## Finding a target band gap among crystals of space group R-3m that contain oxygen

Using PBE in GPAW, we calculate the band gap of 11 crystals of space group R-3m that contain oxygen one by one until one reaches 2.6 eV, within 0.1 eV. The following table collects the formation energy of the candidates from earlier calculations.

| candidate | formation energy (eV/atom) |
|---|---|
| Na2Sn2O3 | -1.347 |
| Ca2TeO | -1.958 |
| RbBiO2 | -1.216 |
| MgZnO2 | -1.983 |
| LaAgO2 | -2.194 |
| BaMgC2O6 | -2.168 |
| LuTaO4 | -3.051 |
| KPd2O3 | -0.772 |
| CsBiO2 | -1.163 |
| InCu3O2 | -0.420 |
| LiRhO2 | -1.172 |

To choose among the candidates, we use what earlier results for crystals of space group R-3m that contain oxygen show: a higher formation energy mostly comes with a smaller band gap. The first candidate is Ca2TeO, with a band gap of 0.7 eV. Since the result lies below the target, we turn to a crystal with a lower formation energy. This is LuTaO4, at -3.051 eV/atom, and it gives 2.6 eV. This crystal meets the target of 2.6 eV, and the search stops after two runs.